Among 13 crystals that contain carbon, one with a mean nearest-neighbour distance of 2.331 Å is sought. The tolerance is 0.010 Å. Candidates are calculated one after the other with PBE in GPAW 26.7.0. For all candidates, the mean atomic mass is known in advance. The values follow.

\begin{tabular}{lr}
\hline
candidate & mean atomic mass (u) \\
\hline
Sn2Se6C (C222) & 80 \\
Ta2Nb2CN3 (P3m1) & 75 \\
HfVSiC (P4/mmm) & 67 \\
HfSnC2 (P-4m2) & 80 \\
ZrRuC (P-62m) & 68 \\
Ti8C5 (R-3m) & 34 \\
V4AlC3 (P6\_3/mmc) & 33 \\
Si5C (I-4m2) & 25 \\
SiC3 (Cc) & 16 \\
Ge5C3 (P-43m) & 50 \\
Ca4CSI2 (C2/m) & 57 \\
ZnGeSeC (R3m) & 57 \\
TaWC2 (P4/mmm) & 97 \\
\hline
\end{tabular}

Among crystals that contain carbon, a higher mean atomic mass mostly goes with a larger mean nearest-neighbour distance. Earlier results show this. The choice of candidate follows from it.

1. First candidate: ZrRuC. The calculation gives 2.381 Å.
2. This lies above the target. The search moves to a lower mean atomic mass. The candidate is HfVSiC (67 u), and it gives 2.327 Å.

This crystal is the one sought. The search ends.